Which crystal, of 9 sheets that contain germanium, reaches a band gap of 2.0 eV, within 0.1 eV? Candidates are calculated singly with LDA in Quantum ESPRESSO.

From earlier calculations, the mean nearest-neighbour distance is known for every candidate:

```
candidate          form  mean nearest-neighbour distance (Å)
GeTe       single layer                                 2.69
GeSeS      single layer                                 2.42
Ge2Se3S    single layer                                 2.47
Al2GePbI2      2 layers                                 2.80
GeF4       single layer                                 1.76
GaGeTe     single layer                                 2.48
GeO        single layer                                 2.05
Ge2TeSe    single layer                                 2.61
GeBiSbS4   single layer                                 2.64
```

Earlier results for sheets that contain germanium show that those with a larger mean nearest-neighbour distance mostly have a smaller band gap. This guides the choice of candidate.

Starting with GeBiSbS4 gives 0.0 eV.

Too low. Next comes GeO, with a smaller mean nearest-neighbour distance of 2.05 Å. Result: 2.0 eV.

That matches 2.0 eV within the tolerance. The search stops after two runs.